I looked for the pressure that brings the volume per atom of ScTaNb2Mn2 (Imm2) to 15.40 Å³, within 0.06 Å³, using PET-OMAD-S in UPET 0.3.1 and trying one setting after another. Bear in mind that the calculations can be set up at 0, 5, 10 and 15 GPa and at no other settings.

I started at 15 GPa and got 14.63 Å³. Since the value was too low and pressure lowers the volume per atom, the sensible next step was 10 GPa. It gave 14.99 Å³.

The last two runs, joined by a straight line, point to about 4.3 GPa. I ran the nearest setting available, 5 GPa, which came out at 15.41 Å³. Since this lies within the tolerance, the search was complete after three runs.